**Candidates from crystals that contain niobium for a required longitudinal speed of sound**

Aim: among 11 crystals that contain niobium, find one with a longitudinal speed of sound of 4.422 km/s (tolerance 0.100 km/s). Each candidate is calculated in turn with MACE-MPA-0, using MACE 0.3.16.

Previously calculated volume per atom per candidate:

```
candidate,structure,volume per atom (Å³)
Ti7NbC4,R3m,13.438
NbN,WC type,10.914
Ta3Nb3V2N8,P3m1,10.452
Ta2NbW3,Cmm2,17.154
TiNbWN3,Pm,10.149
NbZn3,Cu3Au type,15.346
ZrNbNO3,P2_1,11.817
NbS,I4_1md,15.523
TaNbSi,P3m1,17.235
Ta3Nb3Co4Cu2,I4/mmm,14.481
YNbMn2O6,Cc,14.214
```

Guide for the search: among crystals that contain niobium, the volume per atom and the longitudinal speed of sound have mostly moved in opposite directions in earlier results, a larger volume per atom going with a lower longitudinal speed of sound.

The first crystal calculated is Ta3Nb3Co4Cu2, giving 4.631 km/s. Since the last result is too high, tried NbS (a larger volume per atom, 15.523 Å³) and got 7.723 km/s. The result for NbS runs counter to the rule and away from the target, which shows the volume per atom is not all that matters. The search goes on. Result above target. Next candidate TaNbSi, whose volume per atom of 17.235 Å³ is larger. It gives 4.371 km/s. TaNbSi meets the target with 4.371 km/s, after three runs.